This section seeks the pressure at which Al3InN4 (P3m1) attains a density of 4.737 g/cm³, to within 0.020 g/cm³, using PET-OMat-S as implemented in UPET 0.3.1. Calculations are available only at 0, 5, 10 and 15 GPa, so the answer can be given only in terms of these settings.

Starting at 5 GPa, the first run returns 4.519 g/cm³.

The value obtained so far is too low, and since pressure raises the density, the next run was placed at 15 GPa, which gave 4.742 g/cm³.

This lies within the tolerance of the target, and the search therefore ends here.